Among 13 crystals that contain selenium, we seek one with a volume per atom of 21.05 Å³ ± 0.40 Å³, computing candidates in turn with LDA using CP2K 2026.2. Known values of mean atomic mass for all candidates are given below.

```
candidate    structure  mean atomic mass (u)
Cd2SnPb2Se5        R3m                115.28
Zn5TeSe4         I-4m2                 77.04
ScSbTe2Se       P2_1/m                100.18
InSbTe2Se         C2/m                114.15
GeSn2Te3Se          Cm                110.26
CuSe          wurtzite                 71.26
Ga2TeSe            R3m                 86.50
SnSe2             Pa-3                 92.22
ScSe         rock salt                 61.96
Pb3SeS2         I4/mmm                127.45
Sb6Se5C5            Cm                 74.09
Sn4Se3S           Imma                 92.98
BiSe             P-3m1                143.98
```

Among crystals that contain selenium, a higher mean atomic mass has mostly gone with a larger volume per atom in earlier results, and this guides the search. We start with Ga2TeSe, whose volume per atom comes out as 26.33 Å³. Since the value lies above the target, we turn to ScSe, whose mean atomic mass is lower at 61.96 u. It gives 19.07 Å³. The linear estimate is a mean atomic mass of about 68.65 u. CuSe, whose mean atomic mass is 71.26 u, comes nearest and gives 19.38 Å³. The result falls short of the target. Next is Zn5TeSe4, with a higher mean atomic mass of 77.04 u, which yields 22.88 Å³. A straight line through the last two results puts the target at a mean atomic mass of about 74.02 u. Of the remaining candidates, Sb6Se5C5 (74.09 u) comes nearest and gives 20.97 Å³. With this result, the crystal matching 21.05 Å³ is found.